## Density among crystals of four elements

Out of 12 crystals of four elements, which one has a density of 11.06 g/cm³ (within 0.20 g/cm³)? To find out, we calculated the density for the candidates one after the other, using r2SCAN in VASP.

To guide the search, the table shows the known mean atomic mass of each candidate.

| candidate | mean atomic mass (u) |
|---|---|
| InAuPdSb (F-43m) | 134.99 |
| Ta3Nb3C4N2 (Pm) | 74.80 |
| YAl2Cu3O6 (C2/m) | 35.79 |
| AlGa2SbAs2 (Pm) | 73.01 |
| GaBAsP (R3m) | 46.61 |
| Zn4TeSeS2 (P3m1) | 66.53 |
| Cs2AgAuO2 (Amm2) | 100.44 |
| CsWN2F (P4/mmm) | 72.75 |
| SiGePb2O8 (I-4) | 53.59 |
| Ta2Ru3MoSi3 (Amm2) | 93.92 |
| TaNb2V3N6 (Amm2) | 50.30 |
| Pd3Pt2Ge2Sn3 (P3m1) | 121.08 |

Among crystals of four elements, earlier results show that a higher density is mostly found where the mean atomic mass is higher. This guided our choice.

The first candidate is Ta3Nb3C4N2, and its density comes out as 10.39 g/cm³. The value is below the target, so we picked Ta2Ru3MoSi3, which has a higher mean atomic mass (93.92 u). Its result is 10.84 g/cm³. Following a straight line through the last two points, the target should be at a mean atomic mass of roughly 103.27 u. Cs2AgAuO2 (100.44 u) is the closest remaining candidate, and it gives 5.51 g/cm³. The result for Cs2AgAuO2 is further from the target than before, which the rule of thumb did not predict. The mean atomic mass is only part of the story, and the search goes on. Since the value falls short of the target, a crystal with a higher mean atomic mass is chosen next. This is InAuPdSb, at 134.99 u, which gives 10.97 g/cm³. Since this is within the tolerance of the target, we can stop here.